We look for a crystal with a bulk modulus of 157.1 GPa, allowing 6.0 GPa, among 13 crystals that contain aluminium. One candidate at a time is calculated with PBE in VASP. Earlier calculations give the formation energy for every candidate, as listed below.

```
candidate,structure,formation energy (eV/atom)
AlWCN,P3m1,-0.241
Al4PN3,Pm,-0.985
AlGaCu2O4,P-3m1,-1.689
Al5Ni3Cu2,P4/mmm,-0.493
Ga3AlAs4,P3m1,-0.371
AlRh,CsCl type,-1.081
AlGa3InSb5,R3m,-0.137
Al2Ga2SbAs2P,Cm,-0.330
Al4AsP3,Amm2,-0.589
Al4SbAsP2,Cm,-0.424
NbAl5,P6_322,-0.212
AlIn2As2N,I-4m2,-0.081
VAlO4,Cmmm,-2.519
```

To choose among the candidates, we use what earlier results for crystals that contain aluminium show: a higher formation energy mostly comes with a lower bulk modulus.

We begin with Al2Ga2SbAs2P. Its bulk modulus comes out as 61.3 GPa. The value is too low. A lower formation energy should help, so AlGaCu2O4 (-1.689 eV/atom) is next. Its result is 158.3 GPa. That is within the tolerance of the target, and this crystal is the one we wanted.